The task is to find which of 13 crystals that contain nickel has a density of 8.83 g/cm³, within 0.30 g/cm³. The density is calculated for one candidate at a time, with SevenNet-0 in SevenNet.

The table below lists the known mean atomic mass of each candidate.

| candidate | mean atomic mass (u) |
|---|---|
| NiW (P4/mmm) | 121.3 |
| Fe3Ni2Pt (Cmmm) | 80.0 |
| Co5Ni4Pd (P3m1) | 63.6 |
| NiPdGe2 (P2_1/c) | 77.6 |
| CoNi3W8 (Pm-3m) | 142.1 |
| Fe2CoNi (P4/mmm) | 57.3 |
| Fe3NiB4 (Pmn2_1) | 33.7 |
| NiBiO3 (R-3c) | 63.1 |
| Ni4CuSn5 (P4/m) | 89.2 |
| Co3NiPd4 (R-3m) | 82.6 |
| NiPt3S4 (Pmmm) | 96.5 |
| Hf3Ti3Al2Ni (Amm2) | 88.0 |
| NiPtGe2 (P2_1/m) | 99.8 |

For crystals that contain nickel, earlier results link mean atomic mass and density. A higher value of one mostly comes with a higher value of the other. The choice of candidates follows this.

The first candidate is Hf3Ti3Al2Ni. Its density comes out as 8.10 g/cm³. The target is higher than this. A higher mean atomic mass is needed. NiPt3S4, with 96.5 u, yields 8.72 g/cm³. This value is close enough to the target. No further crystal is checked.